We look for the pressure at which SrHfO3 (cubic perovskite) has a density of 7.51 g/cm³, within 0.02 g/cm³. The runs use PBE in GPAW. The search is limited to 0, 3, 6 and 9 GPa. Runs at other settings are not possible.

First run: 9 GPa, giving 7.64 g/cm³.

Because pressure raises the density, a result that is too high calls for a move toward 3 GPa. That run gives 7.40 g/cm³.

A linear estimate from the last two runs points to about 5.7 GPa. We run the nearest setting, 6 GPa, and get 7.52 g/cm³.

That is close enough to 7.51 g/cm³. The search stops after three runs.